# Searching among crystals of the Cu3Au type for a crystal with a chosen Fermi velocity

Calculations at the WC level in SIESTA 5.4.2 are used here to find, one by one, which of 8 crystals of the Cu3Au type has a Fermi velocity of 2.29 ×10⁵ m/s, within 0.06 ×10⁵ m/s. As input, the calculations used structures previously relaxed with PBEsol.

The table gives the known mean atomic mass of every candidate.

```
candidate,mean atomic mass (u)
Mn3Ge,59
Ni3Si,51
Ni3Pt,93
TaCo3,89
GaNi3,61
CuAu3,164
AlNi3,51
Fe3Pt,91
```

For crystals of the Cu3Au type, earlier results indicate that Fermi velocity is mostly higher where mean atomic mass is higher. The search uses this to pick candidates.

For the first candidate, Mn3Ge, the Fermi velocity comes out at 1.88 ×10⁵ m/s.

Since the result is too low, GaNi3 is chosen next for its higher mean atomic mass of 61 u, and it gives 2.27 ×10⁵ m/s.

With this result the crystal that was looked for has been found.